**Selecting a crystal from crystals that contain gallium by its minimum direct gap**

The aim is to find, among 12 crystals that contain gallium, a crystal with a minimum direct gap of 2.946 eV, accepted within 0.100 eV. Each candidate is calculated separately with r2SCAN, using the unnamed plane-wave code. Earlier calculations provide the formation energy for every candidate, as shown in the following table.

```
candidate    structure  formation energy (eV/atom)
YAlGa2O6            Cm                     −2.7353
ScGa2InO6         Imm2                     −2.4537
Ga2InBN4          P3m1                     −0.2646
GaBP2              R3m                     −0.2307
GaIn2As3         I-4m2                     −0.3951
AlGa2N3             R3                     −0.9757
Ga2In2Te5S          Cm                     −0.4527
GaIn2N3           Imm2                     −0.2411
GaAgSnS4           I-4                     −0.5697
Al3Ga2InSb6         Pm                     −0.2422
Al3Ga5N8          P3m1                     −1.0145
AlGa4As3P2       I-4m2                     −0.5125
```

Among crystals that contain gallium, a higher formation energy has mostly gone with a smaller minimum direct gap in earlier results. This trend guides the choice of candidates. Starting with Ga2In2Te5S, the calculated minimum direct gap is 0.332 eV. The last result falls short of the target, so ScGa2InO6 is calculated next, with a lower formation energy of −2.4537 eV/atom. It gives 3.087 eV. Because the value is too high, the search turns to Al3Ga5N8, which has a higher formation energy (−1.0145 eV/atom). The calculation gives 2.968 eV. This value matches 2.946 eV within the tolerance, so this crystal is the one that was looked for.